**Tuning the static permittivity of Ca2SiO4 (I4/mmm) by biaxial strain in the (110) plane**

The question is at which biaxial strain in the (110) plane the static permittivity of Ca2SiO4 (I4/mmm) comes to 17.7 to within 0.1. It is answered by calculations with PBEsol in VASP. Only the settings -1, 0, +1 and +2 % are available for the calculations.

The first run is made at 0 % and gives 15.7.

The value falls short of the target, and one run does not show which way to go, so +2 % is tried next. It gives 17.7.

This is within the tolerance, and the search ends.